**Which of the crystals of three elements has the wanted minimum direct gap**

Here I look among 8 crystals of three elements for one with a minimum direct gap of 7.715 eV within 0.100 eV, calculating each candidate in turn with HSE06+D4 in the unnamed plane-wave code. Before these calculations, I relaxed the crystal structures with PBEsol. I use the known mean atomic mass of the candidates, given in the following table.

| candidate | structure | mean atomic mass (u) |
|---|---|---|
| HgCdTe2 | P3m1 | 142 |
| Ga4SbP3 | R3m | 62 |
| Al2SiO5 | P-1 | 20 |
| Al2Ga3N5 | R3m | 33 |
| InAgO2 | R-3m | 64 |
| Cd2BrCl3 | P-6m2 | 69 |
| GaAlP2 | P3m1 | 40 |
| Ga3In2N5 | R3m | 51 |

I choose using a trend from earlier results for crystals of three elements: where the mean atomic mass is higher, the minimum direct gap is mostly smaller.

First I calculate Al2Ga3N5: 3.615 eV. The value is too low, so the next candidate is Al2SiO5, with a lower mean atomic mass of 20 u. It yields 7.715 eV. This crystal is the answer, and I need no further candidates.